# Finding a suitable band gap among crystals of three elements

We have 13 crystals of three elements and want one whose band gap is 3.16 eV, give or take 0.10 eV. The band gap is calculated with VASP at the r2SCANh level, one crystal at a time. The crystal structures used here had already been relaxed with r2SCAN, which is a different method.

The mean atomic mass is already known for all the candidates. It is listed below.

```json
[
  {"candidate": "WSnO5 (Pm)", "mean atomic mass (u)": 54.6},
  {"candidate": "TaNbAs2 (Cm)", "mean atomic mass (u)": 105.9},
  {"candidate": "AgSbO3 (R-3)", "mean atomic mass (u)": 55.5},
  {"candidate": "Ga2SeS2 (Imm2)", "mean atomic mass (u)": 56.5},
  {"candidate": "HfTiO4 (Pmmm)", "mean atomic mass (u)": 48.4},
  {"candidate": "ZrVF6 (Fm-3m)", "mean atomic mass (u)": 32.0},
  {"candidate": "MnSe2O6 (P2_1/c)", "mean atomic mass (u)": 34.3},
  {"candidate": "ZrTiO4 (R-3m)", "mean atomic mass (u)": 33.8},
  {"candidate": "CuInS2 (Aem2)", "mean atomic mass (u)": 60.6},
  {"candidate": "Ga3SbAs2 (Imm2)", "mean atomic mass (u)": 80.1},
  {"candidate": "CaHgO2 (R-3m)", "mean atomic mass (u)": 68.2},
  {"candidate": "AgNbO3 (R-3)", "mean atomic mass (u)": 49.8},
  {"candidate": "YCuS2 (P-4m2)", "mean atomic mass (u)": 54.1}
]
```

Among crystals of three elements, a higher mean atomic mass has mostly gone with a smaller band gap in earlier results, and this helps us decide what to try next.

We start with TaNbAs2, whose band gap comes out as 0.00 eV. That falls short of the target, so we choose a candidate with a lower mean atomic mass, namely HfTiO4 at 48.4 u. The calculation gives 3.12 eV. We have found it: HfTiO4 gives 3.12 eV after two runs.